**NbMo3S8 (Pmm2): setting the volume per atom by strain along [001] under uniaxial stress**

For NbMo3S8 (Pmm2), the question is which strain along [001] under uniaxial stress gives a volume per atom of 17.834 Å³, to within 0.030 Å³. It is answered with PBE+D3(BJ) calculations in VASP 6.6.1. Calculations are restricted to 0, +1.5, +3 and +4.5 %, with no values in between.

A first run at 0 % yields 17.498 Å³. With the result too low and given that stretching a crystal usually gives it more volume, the search moves to +3 %: 17.853 Å³. That meets the target of 17.834 Å³ within the tolerance, and the search stops after two runs.